In this exercise we ask at which biaxial strain in the (0001) plane the minimum direct gap of BaTiO3 (R3m) reaches 5.312 eV, within 0.010 eV. We answer the question with PBE0 calculations in VASP 6.6.1. The structures entering these calculations come from an earlier relaxation with PBE. The calculations in this exercise can only be run at the following settings: 0, +1, +2 and +3 %.

At 0 %, where we start, the calculation gives 5.222 eV. Run one took an extreme setting and fell short. Settings on one side are all that is left. Trying +1 % gives 5.315 eV. The result is within the accepted tolerance, so we can stop. For an exact value of 5.312 eV, interpolation between the runs gives a setting of about +0.97 %.